Our goal is a volume per atom of 11.389 Å³ for Y2ScAlO6 (R-3), within 0.010 Å³, and the setting we can change is the strain along [0001] under uniaxial stress. We find it by running PBEsol calculations in GPAW. It helps to know from the start that runs are possible only at -1.6, -0.8, 0, +0.8 and +1.6 % and at no setting in between.

We begin at 0 %. This first run gives 11.254 Å³.

Let us use what we know from physics. The current value is too low, and stretching a crystal usually gives it more volume. That points us toward +1.6 %, and the calculation gives 11.391 Å³. This is close enough to the target of 11.389 Å³, so the search ends after two runs.